The goal is to find, among 11 crystals of space group Imm2, one with a maximum zone-centre phonon frequency without LO shift of 778.5 cm⁻¹ to within 20.0 cm⁻¹. We compute the maximum zone-centre phonon frequency without LO shift candidate by candidate, using PBEsol in VASP. So we start from what earlier calculations give for the mean nearest-neighbour distance of each candidate:

\begin{tabular}{lr}
\hline
candidate & mean nearest-neighbour distance (Å) \\
\hline
CaSi6N8 & 1.763 \\
Al2Ga3Sb4As & 2.602 \\
GaInBN3 & 1.834 \\
GaB2Sb2As & 2.206 \\
Al3SbP2 & 2.414 \\
Ga3SbP2 & 2.397 \\
Ga5As4P & 2.413 \\
In3SbP2 & 2.589 \\
Zn2CdSeS2 & 2.385 \\
Al3AsP2 & 2.382 \\
AlGa2AsP2 & 2.371 \\
\hline
\end{tabular}

Here is what guides the choice: among crystals of space group Imm2, a larger mean nearest-neighbour distance mostly goes with a lower maximum zone-centre phonon frequency without LO shift, going by earlier results.

First up is Ga5As4P, at 353.0 cm⁻¹.

Below the target. Next is GaInBN3, whose mean nearest-neighbour distance is smaller at 1.834 Å, giving 890.2 cm⁻¹.

The value is too high. A crystal with a larger mean nearest-neighbour distance is taken next, GaB2Sb2As (2.206 Å), and gives 618.6 cm⁻¹.

So this is where the search ends up after three runs. From the results so far and the rule we used to steer it, the crystal we want should have a mean nearest-neighbour distance between 1.834 Å and 2.206 Å, with 778.5 cm⁻¹ as the goal. None of the candidates we haven't tried yet falls inside that range. The closest result was for GaInBN3, at 890.2 cm⁻¹.